Searching crystals that contain selenium for a target band gap

We search 9 crystals that contain selenium for one with a band gap of 1.44 eV to within 0.10 eV, running r2SCAN+D3(BJ) calculations in the unnamed code one candidate at a time.

Below, each candidate is listed with its mean atomic mass, which we already know.

\begin{tabular}{lr}
\hline
candidate & mean atomic mass (u) \\
\hline
GaSe (P6\_3/mmc) & 74.35 \\
Ga4SeS3 (Cm) & 56.76 \\
Nb3ReSe8 (Cm) & 91.39 \\
MgHg4Te4Se (R3m) & 141.60 \\
H4SeC7 (Pbca) & 13.92 \\
Mg2AsPSe6 (R3) & 62.83 \\
SeC (Pnma) & 45.49 \\
AlPSe2S2 (C2) & 46.67 \\
ZrSe3 (P2\_1/m) & 82.03 \\
\hline
\end{tabular}

Earlier results give us a hint for crystals that contain selenium. Those whose mean atomic mass is higher mostly have a band gap that is smaller, so we pick candidates with that in mind.

1. For SeC, the first candidate, we obtain 2.71 eV.
2. Since the result is above the target, we pick a crystal with a higher mean atomic mass, namely Nb3ReSe8 (91.39 u). It gives 0.00 eV.
3. Drawing a straight line through the two latest results suggests a mean atomic mass of about 67.00 u. The closest remaining candidate is Mg2AsPSe6 (62.83 u), which gives 1.96 eV.
4. A linear estimate from the last two results points to a mean atomic mass near 70.41 u. Among those left, GaSe is closest with 74.35 u, and its result is 1.50 eV.

This is close enough, so the search ends with this crystal after four runs.